Calculations with r2SCAN in VASP 6.6.1 are used to find which of 12 films that contain silver has a work function of 4.09 eV. Candidates are taken one by one, and a deviation of up to 0.06 eV is accepted. Earlier calculations give the mean nearest-neighbour distance for each candidate, as listed below.

\begin{tabular}{lrrr}
\hline
candidate & crystal structure & film & mean nearest-neighbour distance (Å) \\
\hline
Ag3Pd(11-20) & P-6m2 & 5.6 Å & 2.746 \\
TiCu2AgW(110) & I4mm & 5.7 Å & 2.608 \\
Ag3O4(010) & P2\_1/c & 13.8 Å & 2.022 \\
Ag2PdSn(100) & Pmmn & 7.0 Å & 2.794 \\
NiAg(11-20) & WC type & 6.7 Å & 2.473 \\
NiCu2Ag(100) & I-4m2 & 7.4 Å & 2.515 \\
ZrAg(110) & P4/nmm & 7.3 Å & 2.868 \\
ScAgGe(10-10) & P-62m & 13.8 Å & 2.689 \\
Al5Ag(100) & C2/m & 14.0 Å & 2.815 \\
AgAu3Pd2(100) & C2/m & 6.9 Å & 2.820 \\
Ag2F(11-20) & CdI2 type & 7.4 Å & 2.428 \\
YAg(110) & CsCl type & 12.7 Å & 3.058 \\
\hline
\end{tabular}

For films that contain silver, earlier results show that the work function is mostly smaller where the mean nearest-neighbour distance is larger. This helps in choosing which candidate to try.

The first calculation, for Ag3O4(010), gives 6.21 eV. That is too high, so the next candidate has a larger mean nearest-neighbour distance: Ag2PdSn(100), with 2.794 Å. It gives 4.54 eV. The last two results, on a straight line, point to a mean nearest-neighbour distance of about 3.002 Å. Among those left, YAg(110) is closest with 3.058 Å. Its result is 3.35 eV. Joining the last two results by a straight line suggests a mean nearest-neighbour distance of about 2.894 Å. ZrAg(110), at 2.868 Å, is the nearest remaining candidate and gives 4.10 eV. This is the crystal the search was aiming for.